Which biaxial strain in the (001) plane gives Ta2CrC3 (Immm) the wanted maximum atomic spin moment

At which biaxial strain in the (001) plane does the maximum atomic spin moment of Ta2CrC3 (Immm) reach 2.071 μB, within 0.007 μB? We answer this with PBEsol calculations in VASP. The available runs cover -2, -1, 0, +1 and +2 % and no other settings.

Starting at 0 %, the calculation gives 2.031 μB. This is too low, and one run does not show which way to move, so the second run goes to +1 %. It gives 2.057 μB. A straight line through the two latest results meets the target near +1.5 %, so the next run uses +2 % and returns 2.075 μB. That is within the tolerance, which ends the search after three runs.

The runs described above appear below in the order in which they were carried out.

| strain (%) | max. spin moment of an atom (μB) |
|---|---|
| 0 | 2.031 |
| 1 | 2.057 |
| 2 | 2.075 |